At which biaxial strain in the (0001) plane does the density of states near the Fermi level of V2WN3 (P3) reach 0.596 states/eV per atom, within 0.006 states/eV per atom? Calculations with LDA in SIESTA answer the question. All structures used here had previously been relaxed with r2SCAN. Calculations are available only at -1, 0, +1 and +2 %.

The search begins at -1 %, which gives 0.577 states/eV per atom. The search began at the end of the range of settings, where the result came out too low. This leaves settings on one side only. With +1 % the calculation gives 0.636 states/eV per atom. A linear estimate from the two latest runs gives about -0.4 %. Running at 0 %, the closest available setting, yields 0.608 states/eV per atom. The settings -1 % and 0 % are neighbours, and the target of 0.596 states/eV per atom lies between their results, yet neither result falls within the tolerance. The closer of the two is 0 %, with 0.608 states/eV per atom. A straight line between the two results would reach the target at about -0.4 %.